Dependence of the minimum direct gap of Rb2ICl (P4/mmm) on thickness of a film with (110) faces

Calculations with HSE06@PBE in GPAW 26.7.0 are used to find the thickness of a film with (110) faces at which Rb2ICl (P4/mmm) attains a minimum direct gap of 4.525 eV, to within 0.003 eV. A relaxation with r2SCAN preceded these calculations and supplied the crystal structures. Runs can be carried out at 5.8, 8.8, 11.7 and 14.6 Å, and at no other setting.

A first calculation at 14.6 Å yields 4.501 eV. The value from the first run, made at the end of the available range, is too low. The search accordingly moves to the settings that remain on one side, beginning with 11.7 Å, which gives 4.526 eV. This is within the tolerance, and the search ends after two runs.